Take H2C11OF4 (P-1). Which pressure gives it a volume per atom of 8.67 Å³, to within 0.09 Å³? We'll find out by running r2SCAN+D3(BJ) in the unnamed code. Runs are possible at 0, 2, 4 and 6 GPa. That's the full list.

First run: 4 GPa. Result: 9.03 Å³.
So far the value is too high. We know that pressure lowers the volume per atom. So the next setting is 6 GPa. It gives 8.68 Å³.
That is within the tolerance. We stop here.